Task for Cu2GeO4 (I4_1/amd): tune the strain along [100] under uniaxial stress until the volume per atom hits 11.39 Å³, within 0.01 Å³. All runs use PET-OMat-S in UPET. The only settings we can calculate are -2, -1, 0, +1 and +2 %.

Starting point 0 %. Result: 11.44 Å³. Too high so far, and the direction is unclear from a single run. We add a run at +2 %: 11.39 Å³. This meets the target of 11.39 Å³, so no further runs are needed.